The aim was to find, among 10 crystals that contain zinc, a crystal whose volume per atom is 33.060 Å³ to within 0.900 Å³. Each candidate was calculated separately using HSE06 in the unnamed plane-wave code. The candidates and their known mean atomic masses are as follows.

| candidate | mean atomic mass (u) |
|---|---|
| ZnTe (zinc blende) | 96 |
| Zn2GeSnAs4 (I-4) | 78 |
| CaZn5Te6 (P-31m) | 94 |
| ZnGeO3 (R3c) | 37 |
| ZnGaCuS3 (Cm) | 49 |
| ZnSiO3 (R-3) | 28 |
| Mg3ZnTe4 (P-43m) | 81 |
| Zn2SeS (C2/m) | 60 |
| BaSrZn2O4 (Amm2) | 52 |
| Sr2ZnPt (R3m) | 109 |

For crystals that contain zinc, previous results indicate that the mean atomic mass and the volume per atom tend to rise together: where the mean atomic mass is higher, the volume per atom is mostly larger as well. This informs the order of candidates.

Starting with ZnSiO3, the result is 8.973 Å³. That is too low, so the next candidate should have a higher mean atomic mass: ZnTe, at 96 u. It gave 29.014 Å³. Too low, so Sr2ZnPt was next, as its mean atomic mass of 109 u is higher. The result was 33.652 Å³. This is the crystal in question, and the search ends after three runs.